### A search among films with (11-20) faces that contain nitrogen for a given ionisation energy

The target is an ionisation energy of 5.175 eV, within 0.090 eV. There are 12 films with (11-20) faces that contain nitrogen to choose from. Each is calculated in turn with r2SCAN+D3(BJ) in the unnamed code.

Earlier calculations report the mean nearest-neighbour distance for all candidates. The values are collected in the following table.

| candidate | crystal structure | film | mean nearest-neighbour distance (Å) |
|---|---|---|---|
| ScAl2InN4(11-20) | P3m1 | 6.6 Å | 1.91 |
| AlN(11-20) | P6_3/mmc | 5.0 Å | 1.87 |
| ZnSiN2(11-20) | P3m1 | 13.8 Å | 1.76 |
| MgGeN2(11-20) | P3m1 | 9.7 Å | 1.85 |
| MgZn2N2(11-20) | P-3m1 | 9.9 Å | 1.93 |
| ScInN2(11-20) | R-3m | 11.5 Å | 2.19 |
| Al2InAsN2(11-20) | P3m1 | 7.0 Å | 1.98 |
| MgMoN2(11-20) | P6_3/mmc | 7.2 Å | 2.00 |
| CdCN2(11-20) | R-3m | 5.3 Å | 1.47 |
| Mg3N2(11-20) | R-3c | 10.8 Å | 2.04 |
| Li5NCl2(11-20) | R-3m | 9.0 Å | 2.11 |
| Sr2N(11-20) | R-3m | 7.6 Å | 2.37 |

Among films with (11-20) faces that contain nitrogen, a larger mean nearest-neighbour distance mostly goes with a lower ionisation energy. This follows from earlier results and guides the search.

The first candidate is ScInN2(11-20). Its ionisation energy comes out at 4.193 eV.

The result is below the target. The next choice is Al2InAsN2(11-20), with a smaller mean nearest-neighbour distance of 1.98 Å. It gives 4.811 eV.

This is too low, so the next candidate has a smaller mean nearest-neighbour distance: AlN(11-20), with 1.87 Å. It gives 5.241 eV.

This matches the target of 5.175 eV. The search stops with this crystal.